Crystals that contain gallium screened for a prescribed band gap

From a set of 10 crystals that contain gallium, a crystal with a band gap of 1.09 eV, allowing a deviation of 0.10 eV, is to be found. Each candidate is calculated individually in VASP at the mTASK level. These calculations were performed on structures that had already been relaxed at the HSE06 level. Known values of the mean atomic mass for the candidates are collected in the table below.

```
candidate	mean atomic mass (u)
Mg4GaInAg2S8 (Amm2)	47
Mg2GaAgS4 (I-42m)	44
AlGa4In3As8 (Pm)	78
ScGa3N4 (P-43m)	39
GaCd2CuS4 (I-42m)	61
AlGaO3 (R3c)	29
GaN (zinc blende)	42
Sc2AlGa4InAs8 (Pm)	69
Sc3AlGa4As8 (Pm)	65
GaBN2 (P3m1)	27
```

For crystals that contain gallium, it is known from earlier results that a higher mean atomic mass is mostly accompanied by a smaller band gap. This trend is used to select the next candidate.

The first candidate is Sc3AlGa4As8, for which a band gap of 1.65 eV is obtained. This result is above the target, so a crystal with a higher mean atomic mass is taken next: Sc2AlGa4InAs8, whose mean atomic mass is 69 u. It gives 1.37 eV. From the last two results, a linear estimate points to a mean atomic mass of roughly 73 u. Among those left, AlGa4In3As8 is closest with 78 u. It returns 0.83 eV. The search was ended at this stage. According to the guiding rule and the values computed so far, a mean atomic mass between 69 u and 78 u would be required. None of the untried candidates has a mean atomic mass in that range. The closest value, 0.83 eV, was obtained for AlGa4In3As8.